The goal is a density of 6.502 g/cm³ for SnPb2S3 (I4/mmm), within 0.008 g/cm³, by adjusting the strain along [001] under uniaxial stress. The runs below were done with PBE in ABINIT. The set of settings is fixed at -1.5, -0.75, 0, +0.75 and +1.5 %, and runs outside that set are not possible.

At 0 % the result is 6.577 g/cm³. Here it helps to recall that stretching a crystal usually lowers its density. The value is currently too high, so the next run uses +1.5 % and gives 6.501 g/cm³. That counts as a match for the target, and the search is finished after two runs. Interpolated between the calculated points, the setting for exactly 6.502 g/cm³ is roughly +1.480 %.